Searching crystals of space group P4/mmm for a target mean nearest-neighbour distance

To identify which of 15 crystals of space group P4/mmm has a mean nearest-neighbour distance of 2.7362 Å within 0.0300 Å, we calculate the candidates one at a time with PBE in GPAW 26.7.0. For every candidate, the mean atomic mass is already known and appears in the following table.

| candidate | mean atomic mass (u) |
|---|---|
| Sr3ZrTi2O9 | 39.6 |
| In2ICl | 98.0 |
| Ba2Hf3PbO9 | 77.4 |
| Sr2NbVO6 | 41.5 |
| FeAg | 81.9 |
| CoNiW2 | 121.3 |
| K2PdCl4 | 46.6 |
| Sc2AlInN4 | 36.0 |
| TaAl | 104.0 |
| TaIr | 186.6 |
| ZrHfB2 | 72.8 |
| Sr2TiSnO6 | 43.8 |
| NaGaTeSe | 74.8 |
| Ti2AlRu | 55.9 |
| KLaTi2O6 | 37.0 |

Earlier results for crystals of space group P4/mmm show that those with a higher mean atomic mass mostly have a larger mean nearest-neighbour distance, and this trend guides the choice among the candidates.

1. For In2ICl, the first candidate, we obtain a mean nearest-neighbour distance of 3.3982 Å.
2. Since the result is too high, the next candidate has a lower mean atomic mass. For Sc2AlInN4 (36.0 u), we obtain 2.1172 Å.
3. The straight line through the last two results meets the target at a mean atomic mass of about 66.0 u, so ZrHfB2, with 72.8 u, comes next. It gives 2.4337 Å.
4. The value falls short of the target, and we choose FeAg, whose mean atomic mass is higher at 81.9 u. It gives 2.7272 Å.

With this result, the search finds the crystal that matches the target of 2.7362 Å.